## Tuning the mean nearest-neighbour distance of TiSi (Cmmm) by biaxial strain in the (001) plane

At which biaxial strain in the (001) plane does the mean nearest-neighbour distance of TiSi (Cmmm) reach 2.6340 Å, within 0.0005 Å? I answer this question with calculations using PET-OMAD-S in UPET. The available data are limited to the settings -1.5, 0, +1.5 and +3 %.

I started the search at 0 %, where the value comes out as 2.6279 Å. The search has so far produced a value that is too low. As stretching a crystal usually moves its atoms apart, the setting to try next is +3 %. Its result is 2.6367 Å. A linear estimate from the last two results places the target near +2.1 %. I therefore ran at +1.5 %, the closest setting available, which gives 2.6339 Å. The result falls within the tolerance, and three runs were enough to reach it.

The following table gathers the runs described above in the order in which they were made.

```
strain (%)	mean nearest-neighbour distance (Å)
0	2.6279
3	2.6367
1.5	2.6339
```